Among 11 crystals of space group R-3, I looked for one with a maximum zone-centre phonon frequency without LO shift of 108.64 cm⁻¹ (within 20.00 cm⁻¹), calculating the candidates one after another with SevenNet-0 in SevenNet 0.13.0. Here are the values of volume per atom for the candidates, all from earlier calculations:

| candidate | volume per atom (Å³) |
|---|---|
| Na2TaNbO6 | 12.3 |
| Sr2ScBiO6 | 14.4 |
| AlInSe3 | 23.9 |
| Ba2ZnB6O12 | 12.0 |
| AlInS3 | 20.1 |
| ScAlO3 | 10.3 |
| Na2NbSbO6 | 12.2 |
| La3Au4 | 26.1 |
| AlInO3 | 10.9 |
| CdSnO3 | 13.6 |
| HfCdO3 | 13.6 |

The choice of candidates is guided by earlier results for crystals of space group R-3, in which a larger volume per atom has mostly gone together with a lower maximum zone-centre phonon frequency without LO shift. The search begins with AlInS3, for which the maximum zone-centre phonon frequency without LO shift is 341.04 cm⁻¹. Being too high, this calls for a candidate with a volume per atom that is larger. AlInSe3, at 23.9 Å³, gives 274.43 cm⁻¹. The result is too high, so a crystal whose volume per atom is larger comes next. That is La3Au4 (26.1 Å³), which gives 102.25 cm⁻¹. That matches the target of 108.64 cm⁻¹, and the search ends after three runs.